We want to find the share of Ba replaced by Sr at which BaO2 (I4/mmm) has a volume per atom of 13.6 Å³, within 0.1 Å³. The runs are done with PBEsol, using the unnamed plane-wave code. The calculations are limited to a fixed set of settings, namely 0, 25, 50, 75 and 100 %, and no values in between are available.

Starting at 0 %, we find 16.0 Å³. With the first run at one end of the range and its value too high, there is only one direction left to search. 50 % comes next and yields 14.9 Å³. Since the change went the right way but not far enough, the next run is at 75 %. It gives 14.3 Å³. The step helped but fell short, so we push on to 100 %, which yields 13.6 Å³. That meets the tolerance, and we can stop after four runs.